The task is to find the strain along [0001] under uniaxial stress that brings the density of NiPt (R-3m) to 15.566 g/cm³, within 0.010 g/cm³. Each run is a calculation with MACE-MPA-0 in MACE 0.3.16. The calculations are limited to the settings -1.2, 0, +1.2 and +2.4 %.

Step 1: run at 0 %. The value is 15.492 g/cm³.

We have a value that is too low. It is known that stretching a crystal usually lowers its density. That points the search toward -1.2 %. With -1.2 % we obtain 15.566 g/cm³.

The value matches the target within the tolerance. The search is complete after two runs.